At which biaxial strain in the (001) plane does the minimum direct gap of Li2CuSb (F-43m) reach 0.888 eV, within 0.007 eV? We answer this with calculations using PBEsol in GPAW. Runs are available at -1, 0, +1 and +2 % and at no other settings.

The first run, at 0 %, gives 0.992 eV.

Since the value is too high and one run gives no direction, we probe at +2 %. This gives 0.893 eV. That result is close enough to 0.888 eV, and we can stop.